Screening oxygen-doped crystals by substitution energy

The task is to find, among 11 oxygen-doped crystals, one with a substitution energy of −2.78 eV within 0.07 eV. Each candidate is calculated in turn with MACE-MPA-0+D3(BJ) in MACE 0.3.16. Known distances to the site's neighbours of the candidates, from earlier calculations, are listed below.

| candidate | crystal structure | defect | mean distance to neighbours (Å) |
|---|---|---|---|
| YScAlN3 | P3m1 | O-doped, cell of 24 atoms | 2.3142 |
| Si3Ge3N8 | Pm | O-doped, cell of 28 atoms | 1.8556 |
| YScAl2N4 | R-3m | O-doped, cell of 32 atoms | 2.2675 |
| AlGa5As2N4 | P3m1 | O-doped, cell of 36 atoms | 2.1148 |
| TiSi5N8 | Pm | O-doped, cell of 28 atoms | 1.8211 |
| Al2Se2BrCl | Pmm2 | O-doped, −1.2% biaxial strain in the (001) plane, cell of 24 atoms | 1.7567 |
| GaAlN2 | Pmn2_1 | O-doped, cell of 32 atoms | 2.0204 |
| AlN | wurtzite | O-doped, cell of 48 atoms | 1.9643 |
| Y3AlN4 | R-3m | O-doped, cell of 32 atoms | 2.4204 |
| Sc5InN6 | P2/m | O-doped, cell of 24 atoms | 2.2761 |
| SiS2 | Ibam | O-doped, cell of 36 atoms | 1.6922 |

Among oxygen-doped crystals, a larger distance to the site's neighbours has mostly gone with a lower substitution energy in earlier results, so the search uses this as a guide.

Candidate one, O-doped TiSi5N8, has a substitution energy of −2.45 eV.

Above the target: a larger distance to the site's neighbours is needed, and O-doped AlN, at 1.9643 Å, gives −1.91 eV.

The result for O-doped AlN moved away from the target, against the rule of thumb, so distance to the site's neighbours is not all that counts. The search continues. Since the value is too high, the search moves to a larger distance to the site's neighbours. The choice is O-doped YScAl2N4 (2.2675 Å), which gives −2.83 eV.

Since this result meets the target within the tolerance, this crystal is the answer.